To identify the number of layers giving a minimum direct gap of 1.561 eV (tolerance 0.010 eV) for Ge2CO2 (I-4m2), we performed PBE+D3(BJ) calculations in GPAW at several settings. The crystal structures had previously been relaxed with r2SCAN+D3(BJ). Runs are available at 1, 2, 3 and 5 layers and at no other settings.

At 1 layer, the calculated value is 1.732 eV.

Since the first run was made at an extreme setting and the value obtained was too high, the remaining settings all lie on one side. Of these, 3 layers is the next, and it gives 1.561 eV. This lies within the tolerance, and the search ends here.